For Cd4As2S (P3m1), I searched for the biaxial strain in the (0001) plane that brings the mean nearest-neighbour distance to 2.5496 Å ± 0.0020 Å. All runs used PBE in the unnamed plane-wave code. Calculations can be carried out at -3, -2, -1 and 0 % and at no other setting.

The first run, at 0 %, gave 2.5541 Å. The last value was too high. Because stretching a crystal usually moves its atoms apart, I chose −2 % for the next run, and it gave 2.5359 Å. With the target between −2 % and 0 %, the next run was at −1 %. The result was 2.5449 Å. This search stops without a setting that meets the tolerance. The target of 2.5496 Å falls between the results of the adjacent settings −1 % and 0 %, and neither is close enough. The best available is 0 %, which gave 2.5541 Å. A linear estimate between them places the target at about −0.5 %.